At which strain along [0001] under uniaxial stress does the mean nearest-neighbour distance of Ni2Pd (P-3m1) reach 2.512 Å, within 0.001 Å? Calculations with PET-OMat-S in UPET answer this. Only the values -1, 0, +1 and +2 % can be sampled in the calculations.

The starting point is 0 %. It gives 2.506 Å. The value so far is too low. We know that stretching a crystal usually moves its atoms apart. The next run therefore used +2 %. It gave 2.518 Å. The last two runs, joined by a straight line, point to about +1.0 %. At +1 %, the nearest available setting, the result is 2.512 Å. This meets the target of 2.512 Å within the tolerance. The search ends.

The following table gives all runs above, in the sequence in which they were made.

```json
[
  {"strain (%)": 0, "mean nearest-neighbour distance (Å)": 2.506},
  {"strain (%)": 2, "mean nearest-neighbour distance (Å)": 2.518},
  {"strain (%)": 1, "mean nearest-neighbour distance (Å)": 2.512}
]
```